Finding the biaxial strain in the (110) plane that gives MgF2 (rutile) a chosen mean nearest-neighbour distance

I looked for the biaxial strain in the (110) plane at which the mean nearest-neighbour distance of MgF2 (rutile) reaches 1.996 Å, within 0.001 Å, by calculating it with r2SCAN in the unnamed code. Only 0, +1, +2 and +3 % can be used as settings.

At +1 %, the first calculation yields 1.989 Å.

I found the value to be too low. As stretching a crystal usually moves its atoms apart, the next setting to try was +2 %, and it gave 1.996 Å.

This is within the tolerance of the target, so I stopped the search here.